# Target mean nearest-neighbour distance: a search through crystals of space group P-6m2

Goal: among 16 crystals of space group P-6m2, a crystal with a mean nearest-neighbour distance of 2.37 Å (within 0.03 Å). Each candidate was run singly with PBEsol in GPAW. The mean atomic mass of each candidate was already known:

```
candidate	mean atomic mass (u)
CsLaTi2Se6	84.1
Cr4GaInC2	52.1
CoNiPd2Ge2	79.3
Ti4AlBiC2	56.4
Ti3TaNb2C6	48.5
NbMo3N4	54.6
Na6PN	22.9
Co2AsP	55.9
LuMg6Hf	62.4
Nb6GePb	104.7
ZnIn2SnO6	51.0
Ru4GeSn	99.3
HfWN2	97.6
Zn4As2Se	70.0
Zr3NbN4	52.8
Ga2SbAs	84.0
```

Guide for the choice: in earlier results for crystals of space group P-6m2, those with a higher mean atomic mass mostly also had a larger mean nearest-neighbour distance. The first crystal calculated was Nb6GePb, with a result of 2.83 Å. The last result was above the target. Next was Zn4As2Se, chosen for its lower mean atomic mass of 70.0 u, and it gave 2.38 Å. The value fell within the tolerance, so the search ended with this crystal.